**A search for mean nearest-neighbour distance among crystals that contain silicon**

The aim is to find, among 12 crystals that contain silicon, one with a mean nearest-neighbour distance of 2.657 Å, give or take 0.030 Å. Candidates are calculated one by one with PET-OMAD-S in UPET.

Each candidate's mean atomic mass is already available. Here they are.

| candidate | structure | mean atomic mass (u) |
|---|---|---|
| TiWSi4 | Amm2 | 57.34 |
| Ta2W2Si5Ge3 | Pm | 90.66 |
| ZrTi3Si3Ge | Pm | 48.96 |
| Ca3SiS | Pm-3m | 36.08 |
| PdSiGe | P31m | 69.05 |
| Ni6SiGe | P4/mmm | 56.61 |
| TiTaSi4 | P2_1/m | 56.86 |
| ZrTiMo2Si4 | Pm | 55.42 |
| Si2GeC3 | Imm2 | 27.47 |
| TiSi3O8 | C2/m | 21.68 |
| VW2Si6 | Fmmm | 65.24 |
| Hf5Si3 | P6_3/mcm | 122.09 |

Earlier results for crystals that contain silicon show that those with a higher mean atomic mass mostly have a larger mean nearest-neighbour distance, which helps guide the choice.

First up is Ni6SiGe, which gives 2.446 Å.

The result is below the target. Moving to a higher mean atomic mass, we try PdSiGe (69.05 u), which gives 2.464 Å.

Below target. Next is Ta2W2Si5Ge3, chosen for its higher mean atomic mass (90.66 u), and it gives 2.650 Å.

That matches 2.657 Å closely enough, so this crystal is the one.